**Tuning the band gap of Mg2ZnO3 (P-3m1) by strain along [0001] under uniaxial stress**

Question: at which strain along [0001] under uniaxial stress does the band gap of Mg2ZnO3 (P-3m1) reach 3.11 eV, within 0.01 eV? Calculations with WC in FLEUR are used to answer it. Before these calculations, all structures were relaxed using PBEsol. Only the following settings can be checked: -1.5, -1, -0.5 and 0 %.

A first calculation at -1 % returns 3.14 eV. A second point is needed to find the direction, as the value is too high. At -1.5 % it is 3.17 eV. A straight line through the last two runs reaches the target at about -0.50 %. The nearest available setting is -0.5 %, which gives 3.11 eV. This lies within tolerance of the target of 3.11 eV, and the search ends after three runs.

Run log, in chronological order:

```json
[
  {"strain (%)": -1, "band gap (eV)": 3.14},
  {"strain (%)": -1.5, "band gap (eV)": 3.17},
  {"strain (%)": -0.5, "band gap (eV)": 3.11}
]
```